For SrFeNO2 (P4/mmm), the pressure giving a volume per atom of 10.50 Å³ within 0.02 Å³ is located with PBEsol calculations in VASP. Computations were restricted to 0, 2.5, 5 and 7.5 GPa.

At 0 GPa, the first run yields 10.98 Å³. The result is too high. It is known that pressure lowers the volume per atom, which points to 5 GPa. The run at 5 GPa gives 10.66 Å³.

A straight line through the last two runs reaches the target at about 7.5 GPa. The nearest available setting, 7.5 GPa, gives 10.51 Å³. The target of 10.50 Å³ is thus met within tolerance, after three runs.